This section seeks the pressure that brings the minimum direct gap of YNbO4 (P2_1) to 2.837 eV within 0.010 eV, using a series of PBE calculations in GPAW. Relaxation of the crystal structures was carried out in advance with PBEsol. The set of settings at which calculations were possible is limited to 0, 1.5, 3 and 6 GPa.

A first run is made at 0 GPa, giving 2.924 eV.

A value that is too high at an extreme setting leaves only one direction open. Accordingly, 1.5 GPa was examined next, and it gave 2.841 eV.

The result is therefore within the tolerance, and the search concludes.